For ZnTe (zinc blende), the share of Te replaced by O is sought at which the lattice parameter a equals 6.2316 Å to within 0.0800 Å. The lattice parameter a is calculated with PET-OMat-S using UPET. Only the settings 0, 25, 75 and 100 % were available for the calculations.

A first calculation was made at 75 %. It gave 5.0161 Å. The value falls short of the target, and one run alone does not indicate the direction. A second run at 100 % gave 4.6288 Å.

The result moved away from the target, so the setting was changed in the opposite direction, to 25 %. It gave 5.7929 Å. The result moved towards the target without reaching it. A run further on, at 0 %, gave 6.1829 Å. The target is thus met within the tolerance, and the search concludes.